The search looks among 15 crystals that contain germanium for one with a minimum direct gap of 2.97 eV, within 0.10 eV. Each candidate is calculated in turn with PBEsol in SIESTA. The crystal structures had been relaxed with PBE before these calculations.

The mean atomic mass of each candidate is already known. It is listed below.

| candidate | structure | mean atomic mass (u) |
|---|---|---|
| TiGeO4 | P-4m2 | 30.75 |
| Ge3PbSe3S | R3m | 86.76 |
| In2Ge2O7 | C2/m | 44.26 |
| Mg4SiGe3N8 | P1 | 28.45 |
| Ge2SiN4 | P2_1/m | 32.77 |
| SiGeSn2O8 | Immm | 38.84 |
| ZrGe3O8 | P-4m2 | 36.43 |
| Ge2SiN4 | Cc | 32.77 |
| Zr6SiGeO16 | C2 | 37.67 |
| Ga2SiGeO7 | Cm | 32.01 |
| Al2SiGeO7 | Cm | 24.24 |
| Hf3Ge3N8 | P-6 | 61.82 |
| ZrTiGeO6 | P3m1 | 34.19 |
| Si5GeC6 | P3m1 | 23.76 |
| GeSn3O8 | Immm | 46.40 |

Earlier results for crystals that contain germanium show that those with a higher mean atomic mass mostly have a smaller minimum direct gap. This trend guided the choice of candidates.

The search begins with Mg4SiGe3N8, which gives 2.57 eV.

This lies below the target. A lower mean atomic mass is needed. Si5GeC6 has 23.76 u and gives 3.01 eV.

The crystal meets the condition. The search took two runs.